At which pressure does the change in volume per atom of Sr2ZnPdSi6 (Cm) come to −10.1 %, within 0.5 %? This is answered with calculations in GPAW, using PBE. The available settings are limited to 5, 10, 15 and 20 GPa.

A first calculation at 20 GPa yields −16.1 %. The first run was made at a setting at one end of the range, and its value was too low, so only settings on one side remain. The next run therefore uses 10 GPa, which gives −9.8 %. This is within the tolerance of the target. The search stops here.